Among 11 crystals that contain cadmium, we search for one with a volume per atom of 17.3 Å³ within 0.5 Å³, calculating each candidate separately with PBEsol in GPAW 26.7.0. The table gives the known mean atomic mass of the candidates.

```
candidate,structure,mean atomic mass (u)
Mg2CdSe2S,Cmc2_1,58.5
Zn3CdSi2Ge2O12,P1,35.1
ZnCdSnO3,Pmm2,57.4
CdPbSeS,P4/mmm,107.7
ZnCdSe2,P-4m2,83.9
Cs2CdS2O6,R-3m,48.9
BeCdTeSe,R3m,82.0
CdSnO3,R3m,55.8
ZnCd2Ge,F-43m,90.7
Cd2Hg2SeS3,P3m1,100.1
Mg2Cd2Te3Se,Cm,91.9
```

For crystals that contain cadmium, a higher mean atomic mass mostly goes with a larger volume per atom, as earlier results show. We use this to choose.

1. Starting with CdSnO3, the calculation gives a volume per atom of 13.3 Å³.
2. To bring the value up, the next candidate has a higher mean atomic mass: BeCdTeSe (82.0 u). It returns 20.3 Å³.
3. To bring the result down, the search picks a crystal with a lower mean atomic mass: Mg2CdSe2S (58.5 u). It gives 25.5 Å³.
4. Contrary to expectation, Mg2CdSe2S takes us further from the target, a sign that mean atomic mass is not all that counts. We continue searching. To bring the value down, ZnCdSnO3 is calculated (mean atomic mass 57.4 u, lower): 17.0 Å³.

This is the crystal we were looking for, so the search ends.